Setting the volume per atom of NiAs (NiAs type) by variation of pressure

For NiAs (NiAs type), the pressure is sought at which the volume per atom equals 13.78 Å³ to within 0.03 Å³. The volume per atom is calculated with PET-OMAD-S using UPET. Only the settings 0, 2, 4 and 8 GPa were available for the calculations.

The initial run at 0 GPa returned 13.97 Å³.

It is known that pressure lowers the volume per atom. As the present value is too high, the search moved to 2 GPa, which gave 13.78 Å³. This result falls within the accepted tolerance around the target of 13.78 Å³. No further setting was tested.